Objective: a mean nearest-neighbour distance of 1.48 Å ± 0.03 Å among 13 crystals that contain phosphorus. Method: SevenNet-0 in SevenNet, one candidate per run. The known mean atomic mass of each candidate is listed below.

```
candidate            mean atomic mass (u)
Al4As3P (P3m1)                      45.46
TaNbP2 (P-3m1)                      83.95
BPO4 (I-4)                          17.63
AlGaInP3 (Cm)                       50.74
AlGaPN (P3m1)                       35.42
TiVP2 (Imm2)                        40.19
Ba4Mg2P3Cl3 (C2/m)                  66.43
Sr5SbP2O12 (P2/m)                   40.69
NbP2 (C2/m)                         51.62
Al3GaIn2P6 (P31m)                   47.18
La2Ga2SbAsP2 (Pmm2)                 84.49
GaIn2As2P (P3m1)                    80.03
BaMnAsP (I4/mmm)                    74.54
```

Guiding rule, from earlier results for crystals that contain phosphorus: the mean atomic mass and the mean nearest-neighbour distance mostly rise together, so a higher mean atomic mass points to a larger mean nearest-neighbour distance.

First candidate: Al3GaIn2P6. Calculated mean nearest-neighbour distance: 2.41 Å. The value exceeds the target. Next is AlGaPN, which has a lower mean atomic mass (35.42 u). Result: 2.07 Å. Since the result is above target, BPO4 is chosen for its lower mean atomic mass of 17.63 u. It gives 1.48 Å. This crystal meets the target, and no further candidates need to be checked.